### Search for a chosen heat capacity at 300 K among crystals that contain tellurium

The search looks among 8 crystals that contain tellurium for one with a heat capacity at 300 K of 24.35 J/(K·mol of atoms), within 0.07 J/(K·mol of atoms). Each candidate is calculated in turn with PBEsol in VASP.

Each candidate's mean atomic mass is known beforehand, as listed below.

| candidate | structure | mean atomic mass (u) |
|---|---|---|
| LaPb3Te4 | Pm-3m | 158.9 |
| CaPbTe2 | P4/mmm | 125.6 |
| FeTe2 | Pnnm | 103.7 |
| Be2TeSe | P-4m2 | 56.1 |
| Ba4TeSe3 | Pm-3m | 114.2 |
| Ca3PbTe4 | Pm-3m | 104.7 |
| K8TeSe3 | Pm-3m | 56.4 |
| Zn4Te3Se | P-4m2 | 90.4 |

For crystals that contain tellurium, earlier results link a higher mean atomic mass with a higher heat capacity at 300 K in most cases. The choice of the next candidate followed this rule. First, Ba4TeSe3 is tried. It gives a heat capacity at 300 K of 25.02 J/(K·mol of atoms). The result is above the target. So the next candidate has a lower mean atomic mass: FeTe2, at 103.7 u. It gives 23.72 J/(K·mol of atoms). The last two results define a straight line. It reaches the target near a mean atomic mass of 108.8 u. Ca3PbTe4, with 104.7 u, is closest. It yields 24.93 J/(K·mol of atoms). Of the values computed in three runs, the one for Ca3PbTe4 (24.93 J/(K·mol of atoms)) came closest. By those results and the search rule, the wanted crystal should have a mean atomic mass between 103.7 u and 104.7 u. No untried candidate falls there, so the search ends without a result.